## A target effective electron mass among crystals that contain zinc

Which of these 10 crystals that contain zinc has an effective electron mass of 0.125 mₑ, within 0.007 mₑ? We find out by calculating one candidate after another with PBEsol in VASP. The table lists the band gap of every candidate, taken from earlier calculations.

| candidate | structure | band gap (eV) |
|---|---|---|
| Mg3Zn6Cd3Se8S4 | Cm | 1.1 |
| MgZnCdS3 | C222_1 | 2.0 |
| Zn3CdSn2O8 | Pm | 0.7 |
| ZnIn2TeSe3 | Cm | 0.6 |
| Zn3CdTe4 | P3m1 | 0.9 |
| Mg3Zn4Cd2Se9 | Cm | 1.3 |
| ZnSnAsP | P-4 | 0.3 |
| Zn3CdTe2Se2 | Pm | 0.6 |
| La2ZnSnO6 | R-3 | 3.0 |
| CaZn3O4 | I-42m | 1.5 |

Earlier results on crystals that contain zinc link the two properties. Where the band gap is larger, the effective electron mass is mostly larger as well, and this guides which candidate to try. Starting with ZnSnAsP, we get an effective electron mass of 0.027 mₑ. Too low, so we go to a larger band gap: Zn3CdTe4 (0.9 eV), which gives 0.078 mₑ. A straight line through the last two results puts the target at a band gap of about 1.5 eV. Of the candidates left, CaZn3O4 comes nearest, at 1.5 eV, and gives 0.260 mₑ. On a straight line through the last two points, the target needs a band gap of roughly 1.1 eV. Nearest among those left: Mg3Zn6Cd3Se8S4, at 1.1 eV. It gives 0.123 mₑ. That fits, so the search stops with this crystal after four runs.